Sought is a crystal among 12 crystals of space group R3m that contain sulfur whose band gap is 1.3 eV (within 0.1 eV). Candidates are calculated one after the other with LAK, using VASP. The crystal structures had been relaxed with PBE before these calculations. The candidates are listed with their known mean atomic mass.

| candidate | mean atomic mass (u) |
|---|---|
| SrMgSO | 40.00 |
| InAuTeS | 117.86 |
| Mg4Te2SeS | 57.93 |
| Mg2Zn3S5 | 40.51 |
| Cd5Hg3SeS7 | 91.70 |
| ScAuTeS | 100.40 |
| Zn4Te2SeS | 78.47 |
| MgCdSeS | 61.94 |
| NaBiSeS | 85.75 |
| Zn3Cd5SeS7 | 66.35 |
| Cd4Te2SeS | 101.98 |
| Hg4Te2SeS | 146.07 |

For crystals of space group R3m that contain sulfur, earlier results indicate that the band gap is mostly smaller when the mean atomic mass is higher. This trend was applied when selecting candidates. First, ScAuTeS is tried, giving 0.0 eV. Since the value is too low, a lower mean atomic mass is looked for. Zn3Cd5SeS7 (66.35 u) is chosen and gives 1.9 eV. The linear estimate from the last two results is a mean atomic mass of about 77.10 u. The remaining candidate nearest to that is Zn4Te2SeS, at 78.47 u, and it gave 1.1 eV. Search outcome: no match. According to the guiding rule and the values computed so far, the wanted crystal should have a mean atomic mass in the range 66.35 u to 78.47 u. No candidate left untested falls within this range. The closest value, 1.1 eV, was given by Zn4Te2SeS.